For Te2SO9 (Cmmm), the pressure giving a density of states near the Fermi level of 0.26 states/eV per atom, within 0.01 states/eV per atom, was sought. The runs used PBE in the unnamed plane-wave code. Runs were available for 0, 4, 8 and 16 GPa, and only for these.

At 8 GPa, the starting point, the result was 0.21 states/eV per atom. A second run was made at 16 GPa, because the value was too low and one run did not show the direction. This run gave 0.16 states/eV per atom.

A straight line through the last two runs reached the target at about 0.0 GPa. The nearest available setting was 0 GPa, which gave 0.26 states/eV per atom. This lay close enough to 0.26 states/eV per atom, and the search was ended after three runs.